**Search for the biaxial strain in the (001) plane that gives TiO2 (P4_2/mnm) a target density**

At which biaxial strain in the (001) plane does TiO2 (P4_2/mnm) have a density of 4.255 g/cm³? A deviation of up to 0.006 g/cm³ is accepted. The search uses PBEsol calculations run in VASP 6.6.1. Runs are possible only at the following settings: -0.5, 0, +0.5 and +1 %.

The first setting is 0 %. It yields 4.270 g/cm³.

Status: the value is too high. Known relation: stretching a crystal usually lowers its density. Next setting: +0.5 %. Result: 4.242 g/cm³. The settings 0 % and +0.5 % are neighbours in the range. The target of 4.255 g/cm³ lies between their results. Neither result is within the tolerance. The closer one is +0.5 %, with 4.242 g/cm³. A straight line between the two results reaches the target at about +0.27 %.